The goal is a Debye temperature of 180.06 K, within 7.00 K, among 9 crystals of two elements. We calculate candidates one by one with PET-MAD-S 1.6 in UPET.

Previous calculations supply the volume per atom for all candidates. We list them here.

| candidate | structure | volume per atom (Å³) |
|---|---|---|
| ReW3 | P2/m | 15.605 |
| NbW3 | Cmmm | 16.445 |
| Mg5Cd | P-62m | 21.875 |
| Nb3W5 | Im-3m | 16.707 |
| PbSe | rock salt | 29.601 |
| TaW3 | P2/m | 16.385 |
| NbAs | I4_1md | 17.556 |
| SeO3 | R-3c | 9.442 |
| GeS2 | P3_121 | 23.407 |

Among crystals of two elements, a larger volume per atom mostly goes with a lower Debye temperature, according to earlier results. This guides which candidate we try.

We start with TaW3, which gives 310.65 K. Since the value is too high, we try Mg5Cd, which has a larger volume per atom (21.875 Å³). It gives 313.40 K. The result for Mg5Cd runs against the rule of thumb, so other factors besides the volume per atom play a part. Since the value is too high, we try GeS2, which has a larger volume per atom (23.407 Å³). It gives 237.37 K. This is too high, so we move to a crystal with a larger volume per atom: PbSe, with 29.601 Å³. It gives 177.49 K. This is the crystal we look for, and no further candidates are needed.